The aim is to identify the biaxial strain in the (001) plane for which TaV2 (cubic Laves) exhibits a density of states near the Fermi level of 1.23 states/eV per atom within 0.01 states/eV per atom. The calculations employ PBEsol as implemented in VASP. In the present work, only the settings -4.5, -3, -1.5 and 0 % were accessible to calculation.

An initial calculation at 0 % yields 1.29 states/eV per atom. A result that is too high at the outermost setting leaves only one direction open. The subsequent run therefore used -1.5 %, for which the value was 1.23 states/eV per atom. This value lies within the tolerance, and the search therefore ends after two runs.